### Screening crystals of space group Pm that contain phosphorus by shear modulus

The task is to find which of 12 crystals of space group Pm that contain phosphorus has a shear modulus of 41.2 GPa, within 1.0 GPa. The shear modulus is calculated for one candidate at a time with PET-MAD-S 1.6 in UPET.

Earlier calculations give the volume per atom of each candidate, listed in the table below.

<table>
<tr><th>candidate</th><th>volume per atom (Å³)</th></tr>
<tr><td>NaLaZnCd3P4</td><td>22.335</td></tr>
<tr><td>AlGa2BP4</td><td>18.013</td></tr>
<tr><td>Ga8Sb2As3P3</td><td>23.225</td></tr>
<tr><td>Al3GaP4</td><td>20.519</td></tr>
<tr><td>Cu4BiAs2PS4</td><td>19.978</td></tr>
<tr><td>Al4Sb2AsP</td><td>25.337</td></tr>
<tr><td>GaIn5Sb3P3</td><td>29.090</td></tr>
<tr><td>In2AsP</td><td>27.028</td></tr>
<tr><td>GaIn3SbP3</td><td>26.431</td></tr>
<tr><td>Al4Ga4SbP7</td><td>21.340</td></tr>
<tr><td>Al7GaP8</td><td>20.563</td></tr>
<tr><td>Al2Ga4SbP2N3</td><td>16.250</td></tr>
</table>

Among crystals of space group Pm that contain phosphorus, a larger volume per atom has mostly gone with a lower shear modulus in earlier results, and the search uses this to choose the next candidate. We start with AlGa2BP4, which gives 62.1 GPa. The result is above the target. We move to a crystal with a larger volume per atom, Al4Sb2AsP at 25.337 Å³, and obtain 34.9 GPa. From a straight line through the last two points, the target should lie near a volume per atom of 23.641 Å³. Among the remaining candidates, Ga8Sb2As3P3 (23.225 Å³) is closest, and it yields 41.2 GPa. This crystal therefore meets the target of 41.2 GPa, and the search is complete after three runs.